This search asks which biaxial strain in the (010) plane gives YSc4GaN6 (Cmmm) an in-plane stress of -6.894 GPa, within 0.600 GPa. The calculations are done with r2SCAN in the unnamed plane-wave code. Runs can be done at -1.6, -0.8, +0.8 and +1.6 %, but not at any setting in between or beyond.

At +0.8 %, the first result is 3.000 GPa.

So far the value is too high. Since more stretching needs more tensile stress, the next setting to try is -1.6 %, which gives -7.033 GPa. This lies within the tolerance, and we stop here after two runs.